Matching a target maximum zone-centre phonon frequency without LO shift within crystals that contain chromium

We search 12 crystals that contain chromium for a maximum zone-centre phonon frequency without LO shift of 238.7 cm⁻¹ within 20.0 cm⁻¹, computing one candidate at a time with PET-OMat-S in UPET. Previous calculations supply the volume per atom of all candidates, listed below.

```
candidate    structure  volume per atom (Å³)
Sr2ZrCrO6       P4/mmm                13.204
MnCrSe2          P-3m1                18.866
ThCr2Si2        I4/mmm                17.204
CrW3CN3             Pm                 9.969
CrCoB2            Amm2                 8.162
CrMoN2           P-3m1                 9.252
VCrSi2            P2_1                12.723
Sr2TiCrO6       P4/mmm                11.969
MnCrP8              C2                14.578
Sr2HfCrO6       P4/mmm                13.010
TiCr4C5           R-3m                 8.767
Ti3Cr3Al2C4       P3m1                11.550
```

The choice follows a trend from earlier results for crystals that contain chromium. Where the volume per atom is larger, the maximum zone-centre phonon frequency without LO shift is mostly lower.

For Sr2ZrCrO6, the first candidate, you obtain 758.6 cm⁻¹.

That is too high, so the next candidate has a larger volume per atom: MnCrSe2, with 18.866 Å³. It gives 212.9 cm⁻¹.

The value is too low. Next is ThCr2Si2, whose volume per atom of 17.204 Å³ is smaller, and the result is 373.4 cm⁻¹.

None of the untried candidates has a volume per atom between 17.204 Å³ and 18.866 Å³, the range that the results and the search rule point to. The search therefore ends without a match after three runs. The closest value comes from MnCrSe2: 212.9 cm⁻¹.